**Setting the volume per atom of Rb2IBrO6 (R3m) by way of the biaxial strain in the (10-10) plane**

The target for Rb2IBrO6 (R3m) is a volume per atom of 18.056 Å³, within 0.030 Å³. The setting to find is the biaxial strain in the (10-10) plane, and PBEsol calculations in the unnamed plane-wave code are used for it. Keep in mind that runs are restricted to 0, +0.5, +1 and +1.5 %.

At 0 %, the result is 17.995 Å³. So far the result is too low. We know that stretching a crystal usually gives it more volume. That points to +0.5 %, which gives 18.125 Å³. No available setting hits 18.056 Å³. It lies between the results of the neighbouring settings 0 % and +0.5 %, and both miss the tolerance. Closest is 0 % at 17.995 Å³. By linear interpolation, the target would be reached at about +0.23 %.